# Setting the minimum direct gap of WS2 (single layer) by biaxial strain in its plane

At what biaxial strain in its plane does the minimum direct gap of WS2 (single layer) come to 1.559 eV, to within 0.020 eV? I looked for it with LDA (VWN)+SOC, run in FLEUR. Before these calculations, the structures were relaxed with PBEsol. The settings available to me are 0, +0.75, +1.5 and +3 %, and nothing in between.

At 0 %, the first result is 1.659 eV. My first run sat at the very end of the available settings. Its value came out too high. So the search can only move in one direction. I ran +0.75 % next. The result is 1.556 eV. That result meets the target within the tolerance. No further runs are needed. By interpolation between the runs, 1.559 eV falls at about +0.728 %.